This section determines the biaxial strain in the (001) plane that brings the in-plane stress of ZrN (rock salt) to -20.8 GPa within 2.0 GPa. The calculations use RPBE in the unnamed plane-wave code. Our calculations admit no settings other than -3, -1.5, +1.5 and +3 %.

The first run, at +1.5 %, gives 7.7 GPa. The value so far is too high. Since more stretching needs more tensile stress, the next run moves to -1.5 %, which gives -9.2 GPa. From a linear estimate through the last two points, the target lies at about -3.6 %. At -3 %, the closest available setting, the calculation gives -20.4 GPa. With this value inside the tolerance, the search stops. It takes three runs in all.